The task: find the share of Li replaced by Ag that gives LiF (rock salt) a band gap of 10.88 eV, within 0.50 eV. We use r2SCAN in VASP. Only the settings 0, 25, 50 and 100 % are available for a run, and the search stays within them.

A first run at 25 % returns 1.43 eV.

The result lies below the target, and one run leaves the direction open. We therefore calculate at 50 % and find 0.77 eV.

Since the value moves away from the target, the search continues on the other side at 0 % and finds 10.66 eV.

With this value inside the tolerance, no further run is needed.